Among 8 crystals of four elements, we look for one with a shear modulus of 55.4 GPa, within 3.0 GPa. Each candidate is calculated in turn with PET-OMat-S in UPET.

Earlier calculations give the volume per atom of each candidate:

```
candidate	volume per atom (Å³)
Sr2VSbO6 (Amm2)	16.184
Hf2TiNbN4 (Pmmm)	11.033
Hg5TeSe2S2 (I-4m2)	30.380
La2Ga4NiPd (Amm2)	20.884
RbYMo2O6 (P4/mmm)	13.229
LaTaP2Cl2 (R-3m)	23.190
Sc3CoB2C2 (Imm2)	11.950
MgZnPb2Te4 (Cm)	34.875
```

Previous work on crystals of four elements shows that their volumes per atom and shear moduli mostly move in opposite directions, which guides the selection.

First comes Sr2VSbO6, whose shear modulus is 32.2 GPa.

To raise the result, we choose Hf2TiNbN4, whose volume per atom of 11.033 Å³ is smaller. The calculation gives 130.9 GPa.

The last two results, joined by a straight line, reach the target at a volume per atom of about 14.973 Å³. Next comes RbYMo2O6, the closest left at 13.229 Å³, which gives 53.9 GPa.

That settles the search: this crystal is the one wanted.